Calculations with LDA in Quantum ESPRESSO 7.5 were run for AlAg (WC type) to find the biaxial strain in the (0001) plane giving a volume per atom of 15.818 Å³, within 0.030 Å³. Only the settings -1.6, -0.8, 0, +0.8 and +1.6 % were accessible to the calculations.

We started at 0 %, which gave 15.708 Å³. Because stretching a crystal usually gives it more volume, a value that was too low pointed towards +1.6 %. The run at +1.6 % gave 15.957 Å³. Drawing a straight line through the last two results gave about +0.71 % for the target. The run at +0.8 %, the nearest possible setting, gave 15.820 Å³. That result was close enough to 15.818 Å³, so the search stopped after three runs.